Which of 15 films that contain oxygen has an electron affinity of 4.514 eV, within 0.100 eV? To answer this, we calculated the electron affinity of the candidates one at a time, with PBE in SIESTA. The structures used here were relaxed beforehand with PBEsol. The band gap of each candidate is known from earlier calculations and is listed in the table below.

| candidate | crystal structure | film | band gap (eV) |
|---|---|---|---|
| BaSrHf2O6(100) | I-42m | 11.6 Å | 3.775 |
| BaSrZn2S2O2(010) | Amm2 | 3.9 Å | 3.219 |
| TiWO5(100) | Pmn2_1 | 7.6 Å | 2.062 |
| AlGaO3(001) | C2/m | 16.7 Å | 1.927 |
| HfO2(100) | Pca2_1 | 7.8 Å | 4.098 |
| AlHO2(001) | Pa-3 | 9.5 Å | 4.316 |
| MgZn4O5(100) | I-4 | 3.6 Å | 1.542 |
| La3YO6(010) | Cm | 5.8 Å | 3.098 |
| KSbO3(11-20) | R-3 | 10.8 Å | 2.396 |
| NbVO5(010) | Cm | 5.5 Å | 1.711 |
| Al2O3(0001) | R-3c | 17.4 Å | 5.110 |
| YNbO4(010) | C2/c | 16.4 Å | 3.249 |
| ZnBe3O4(110) | Amm2 | 3.9 Å | 3.624 |
| Ta2O5(010) | Pmmn | 13.0 Å | 0.850 |
| TiGeO4(001) | P-42_1m | 5.9 Å | 2.798 |

Since earlier work on films that contain oxygen found that a larger band gap usually accompanies a smaller electron affinity, the candidates were chosen with this in mind. We began with La3YO6(010) and obtained an electron affinity of 0.465 eV. This is too low, so we turned next to a crystal with a smaller band gap, namely Ta2O5(010), whose band gap is 0.850 eV. It gave 4.564 eV. With this result the sought crystal had been found, and no further candidates were examined.